Which of 10 films with (11-20) faces has an ionisation energy of 6.1 eV, within 0.1 eV? The ionisation energy is calculated one candidate at a time with PBE+D3(BJ) in SIESTA 5.4.2. All structures had first been relaxed using PBE.

The table below lists the band gap of each candidate from earlier calculations.

```json
[
  {"candidate": "Mg2ZnTe2S(11-20)", "crystal structure": "P3m1", "film": "8.7 Å", "band gap (eV)": 2.1},
  {"candidate": "Ga4InSb5(11-20)", "crystal structure": "R3m", "film": "8.9 Å", "band gap (eV)": 0.7},
  {"candidate": "Zn4CdTeS4(11-20)", "crystal structure": "R3m", "film": "8.0 Å", "band gap (eV)": 1.9},
  {"candidate": "Al3GaAs3P(11-20)", "crystal structure": "R3m", "film": "8.0 Å", "band gap (eV)": 1.2},
  {"candidate": "ZnS(11-20)", "crystal structure": "R3m", "film": "7.7 Å", "band gap (eV)": 2.9},
  {"candidate": "MgAlInO4(11-20)", "crystal structure": "R3m", "film": "5.0 Å", "band gap (eV)": 1.6},
  {"candidate": "Cd5Se2S3(11-20)", "crystal structure": "R3m", "film": "8.5 Å", "band gap (eV)": 1.7},
  {"candidate": "Al2Ga3As5(11-20)", "crystal structure": "R3m", "film": "8.1 Å", "band gap (eV)": 1.1},
  {"candidate": "LaAgO2(11-20)", "crystal structure": "P6_3/mmc", "film": "9.6 Å", "band gap (eV)": 2.4},
  {"candidate": "In5As3P2(11-20)", "crystal structure": "R3m", "film": "8.6 Å", "band gap (eV)": 1.1}
]
```

The choice is guided by earlier results for films with (11-20) faces. In these, the ionisation energy is mostly higher where the band gap is larger.

1. The first candidate is Cd5Se2S3(11-20). Its ionisation energy comes out at 5.8 eV.
2. The result falls short of the target. We move to Zn4CdTeS4(11-20), with a larger band gap of 1.9 eV, and get 5.6 eV.
3. For Zn4CdTeS4(11-20), the value moved the wrong way. The band gap is therefore not the only factor. The search goes on. To bring the value up, a crystal with a larger band gap is chosen. This is LaAgO2(11-20) (2.4 eV), which gives 3.9 eV.
4. Contrary to the rule of thumb, the result for LaAgO2(11-20) moved away from the target. The band gap is not the only factor here. We go on. To bring the value up, a crystal with a larger band gap is chosen. This is ZnS(11-20) (2.9 eV), which gives 6.1 eV.

This is the crystal sought. The search ends after four runs.